To find the thickness of a hydrogen-capped film with (001) faces at which Ge (diamond) has an electron affinity of 3.843 eV (within 0.030 eV), I did a series of PBEsol runs with GPAW. The calculations can only be run at 5.8, 10.1, 14.4 and 18.7 Å.

To begin with I did a run at 5.8 Å and got 3.260 eV.

The first run used a setting at one end of the range, and its result was too low. That leaves only the settings on one side, so I tried 10.1 Å next, which gave 3.604 eV.

The change was in the right direction, only too small. The next run, further on at 18.7 Å, gave 3.834 eV.

That falls within the tolerance, so no further runs were needed.